Looking through crystals that contain aluminium for a set value of density of states near the Fermi level

The question is which of 11 crystals that contain aluminium has a density of states near the Fermi level of 0.29 states/eV per atom, to within 0.01 states/eV per atom. The density of states near the Fermi level is calculated for one candidate at a time with r2SCAN+D4 in VASP 6.6.1. Values of mean nearest-neighbour distance already calculated for the candidates:

```
candidate             mean nearest-neighbour distance (Å)
AlB2PN2 (P3m1)                                     1.7181
Al3Cu (C2/m)                                       2.6500
Al4SbN3 (Cm)                                       1.9642
BaAlAuH6 (F-43m)                                   1.9504
Al2AsP (R-3m)                                      2.5434
AlSb (R-3m)                                        2.7967
AlAs (rock salt)                                   2.6182
Al4As3N (Amm2)                                     2.1814
Al2Au (antifluorite)                               2.5923
Al2Cu (antifluorite)                               2.4731
Al3Cu (Cu3Au type)                                 2.7357
```

The choice is steered by earlier results for crystals that contain aluminium, in which mean nearest-neighbour distance and density of states near the Fermi level mostly rise together, a larger mean nearest-neighbour distance going with a higher density of states near the Fermi level.

We begin with AlAs. Its density of states near the Fermi level is calculated as 0.34 states/eV per atom. That is too high, so a crystal with a smaller mean nearest-neighbour distance is next: Al2Cu, whose mean nearest-neighbour distance is 2.4731 Å. It gives 0.27 states/eV per atom. A straight line through the last two results puts the target at a mean nearest-neighbour distance of about 2.5146 Å. Of those left, Al2AsP (2.5434 Å) is nearest, and it gives 0.28 states/eV per atom. That is the one. Three runs in all.